# Choosing the share of Se replaced by S at which MgSe (NiAs type) attains a required electronic permittivity

At which share of Se replaced by S does the electronic permittivity of MgSe (NiAs type) reach 4.5, to within 0.1? Calculations with HLE16 in VASP are used to find out. Before these calculations, the structures were relaxed with r2SCAN. Runs are possible at 0, 16.7, 66.7, 83.3 and 100 % and at no other settings.

We begin at 0 %, which gives 5.4. With the first setting already at the limit of the range and its result too high, every remaining candidate lies on one side. Next in line is 16.7 %, with a result of 5.3. The last step went the right way but not far enough, so the next run is at 66.7 %, further on. It gives 4.8. Drawing a straight line through the last two results, we expect the target at about 97 %. The nearest setting we can use is 100 %. It gives 4.5. The result falls within the tolerance, so no further runs are needed. In all, four runs were made.

The table below lists every run described above, in the order in which it was carried out.

```
share replaced (%)	electronic relative permittivity
0	5.4
16.7	5.3
66.7	4.8
100	4.5
```